# Finding a crystal with a given Young's modulus among crystals of space group C2/m that contain tungsten

The aim is to find a crystal among 13 crystals of space group C2/m that contain tungsten whose Young's modulus is 290 GPa, accurate to 10 GPa. Candidates are run one at a time with MACE-MPA-0 in MACE 0.3.16. Earlier calculations give the following volumes per atom for the candidates.

```
candidate  volume per atom (Å³)
W2Mo5                     15.78
CrW3Mo2N6                  9.76
W3MoSi8                   13.52
Ta2W3                     16.88
Nb3W4                     16.88
Ta6WB7                    11.97
Zr2HfWS8                  21.97
Ti2W3                     16.05
Pt2W3Si4                  14.40
Hf3WO8                    12.69
ZrW5N6                    10.99
W6Mo                      15.97
Ta5Cr2WN8                 10.24
```

Among crystals of space group C2/m that contain tungsten, a larger volume per atom has mostly gone with a lower Young's modulus in earlier results. We use this to choose the next candidate.

1. The first candidate is W6Mo, and its Young's modulus comes out as 388 GPa.
2. Since the value is too high, a crystal with a larger volume per atom comes next. That is Ta2W3, at 16.88 Å³, and it yields 291 GPa.

That makes this the crystal we were after, and the search is complete.